**Which biaxial strain in the (0001) plane gives TiCrC2 (R-3m) the wanted Fermi velocity**

This exercise finds the biaxial strain in the (0001) plane giving TiCrC2 (R-3m) a Fermi velocity of 2.860 ×10⁵ m/s, within 0.010 ×10⁵ m/s. All runs are PBEsol calculations in GPAW 26.7.0. The calculations can be set up for the following settings and no others: 0, +0.5, +1 and +1.5 %.

Starting at +0.5 % gives 2.824 ×10⁵ m/s. The result falls short of the target. A second run at +1.5 % is needed to see the trend, and it yields 2.686 ×10⁵ m/s. Moving this way made things worse, so we turn to 0 %. This gives 2.892 ×10⁵ m/s. Between the neighbouring settings 0 % and +0.5 % the result passes the target of 2.860 ×10⁵ m/s, yet neither falls within the tolerance. The closer one is 0 %, at 2.892 ×10⁵ m/s. By linear interpolation the target would be reached at about +0.24 %.